## Searching crystals that contain strontium for a crystal with a chosen volume per atom

This search aims to find which of 14 crystals that contain strontium reaches a volume per atom of 31.6 Å³, to within 0.6 Å³. The calculations use SevenNet-0 in SevenNet, one crystal after another.

The mean atomic mass of all candidates is already available and is shown below.

```
candidate    structure  mean atomic mass (u)
SrMnTeO6          P312                  40.7
Sr2ZrVS6         P-3m1                  51.0
SrGe2O5            P-1                  39.1
SrPb3       Cu3Au type                 177.3
Sr2TiPbO6         I4/m                  52.6
Sr3Hf2PbO9       P-3m1                  64.7
SrNbRu2O6        Fm-3m                  47.9
Sr2ZrPbO6         I4/m                  57.0
BaSrO4            C2/m                  48.2
BaSr2Hf3O9       P-3m1                  66.1
Sr3P4             Fdd2                  55.3
Sr3HfTi2O9        Cmmm                  45.4
BaSrRu2O6        Fm-3m                  52.3
SrCaZrRuO6        Pmmm                  41.6
```

Past results for crystals that contain strontium suggest that a higher mean atomic mass mostly comes with a larger volume per atom. The search leans on that tendency when picking candidates.

1. The calculation begins with Sr2ZrVS6 and returns 23.6 Å³.
2. The result falls short, which calls for a crystal with a higher mean atomic mass. The choice falls on BaSr2Hf3O9, at 66.1 u, and the calculation gives 14.4 Å³.
3. Against expectation, BaSr2Hf3O9 takes the value away from the target. The mean atomic mass alone cannot decide the matter, and the search goes on. Since the value is below the target, the search moves to a crystal with a higher mean atomic mass, namely SrPb3 (177.3 u), which gives 32.0 Å³.

That falls inside the tolerance, so this is the crystal the search set out to find.